# Adjusting pressure to set the lattice parameter b of Al12CuRu (Amm2)

Target: a lattice parameter b of 7.5415 Å (tolerance 0.0090 Å) for Al12CuRu (Amm2), adjusted through the pressure. Method: PET-OMat-S, UPET. The computed settings are restricted to 0, 2.5, 5 and 10 GPa.

At 10 GPa, the first calculation yields 7.4127 Å. Because pressure usually shortens the lattice parameters and the present value is too low, setting 2.5 GPa was taken next. It gave 7.5410 Å. This meets the target within the tolerance, so the search terminates.